The target was a band gap of 1.08 eV for BaTeSe (Fmmm), within 0.01 eV, reached by varying the biaxial strain in the (010) plane. The calculations used GLLB-SC in GPAW. Before these calculations, the structures were relaxed with PBEsol. Runs were possible only at -1, -0.5, 0, +0.5 and +1 %.

The first run, at +0.5 %, gave 1.10 eV. Too high, but one point did not fix the direction. A second run at 0 % gave 1.13 eV. The last two results, joined by a straight line, pointed to about +0.83 %. The nearest setting was +1 %, which gave 1.07 eV. That met the target of 1.08 eV within the tolerance, which closed the search.